# A target minimum direct gap: choosing among films that contain phosphorus

Here the search runs over crystals, not settings: 11 films that contain phosphorus, each calculated in turn with PBEsol in the unnamed code, until one has a minimum direct gap of 1.770 eV within 0.050 eV. The table below lists the mean nearest-neighbour distance of every candidate, taken from earlier calculations.

```
candidate,crystal structure,film,mean nearest-neighbour distance (Å)
AlIn2P3(11-20),P3m1,8.1 Å,2.43
Al2GaInP4(11-20),R3m,9.8 Å,2.37
GaIn2P3(11-20),P3m1,10.1 Å,2.43
GaP(110),zinc blende,17.3 Å,2.34
CdGeAsP(11-20),R3m,8.1 Å,2.41
GaInP2(11-20),P3m1,4.0 Å,2.34
Ga2AsP(11-20),P3m1,7.8 Å,2.35
In5AsP3N(010),Imm2,8.2 Å,2.42
SrCaCu2P2(11-20),P-3m1,6.0 Å,2.46
AlGaIn3P5(010),Cm,8.1 Å,2.40
ZnSnAsP(010),Cc,12.2 Å,2.41
```

Earlier results show a rule for films that contain phosphorus: if the mean nearest-neighbour distance is larger, the minimum direct gap is mostly smaller. The choice follows this rule.

We start with SrCaCu2P2(11-20). Its minimum direct gap comes out as 0.442 eV. That is too low, so the next crystal should have a smaller mean nearest-neighbour distance: Ga2AsP(11-20), with 2.35 Å. It gives 1.744 eV. Ga2AsP(11-20) gives 1.744 eV, close enough to 1.770 eV, so the search ends here after two runs.